An ionisation energy of 7.8 eV, within 0.1 eV, was sought among 8 sheets that contain chlorine by calculating one candidate at a time with r2SCAN+rVV10 in VASP 6.6.1. The crystal structures had previously been relaxed with PBE+D3(BJ). The band gap of each candidate, as known from earlier calculations, is listed in the following table.

\begin{tabular}{lrr}
\hline
candidate & form & band gap (eV) \\
\hline
LiBiCl4 & single layer & 3.30 \\
HfNCl & single layer & 2.59 \\
VCl3 & single layer & 0.57 \\
VClO & single layer & 0.16 \\
ZnCl2 & 2 layers & 5.08 \\
MgCl2 & 2 layers & 6.76 \\
TiCl3 & 2 layers & 0.28 \\
CuCl & 4 layers & 2.53 \\
\hline
\end{tabular}

In the search, use was made of the tendency, seen in earlier results for sheets that contain chlorine, of a larger band gap to go mostly with a higher ionisation energy.

1. A value of 6.0 eV was obtained for the first candidate, CuCl.
2. This result is too low, so a candidate with a larger band gap was taken next: MgCl2, with a band gap of 6.76 eV. It gave 8.6 eV.
3. A straight line through the last two results indicates a band gap near 5.46 eV. Among those left, ZnCl2 (5.08 eV) is nearest and gave 8.2 eV.
4. According to a linear estimate, a band gap of about 3.40 eV is required. The nearest candidate left is LiBiCl4, at 3.30 eV, which gave 7.8 eV.

This crystal was therefore identified as the one sought, after four runs.